The aim is to find the biaxial strain in the (0001) plane at which the volume per atom of WN (P6_3/mmc) comes to 9.6 Å³, within 0.1 Å³. Calculations with PBEsol in the unnamed plane-wave code are used for this. The runs are restricted to the settings -4.5, -3, -1.5 and 0 %. Intermediate values cannot be computed.

Starting at 0 %, the result is 10.0 Å³.

The value obtained is too high. Physically, stretching a crystal usually gives it more volume. The search accordingly proceeds to -3 %, with a result of 9.6 Å³. Since this is within the tolerance, the search is closed, having taken two runs in total.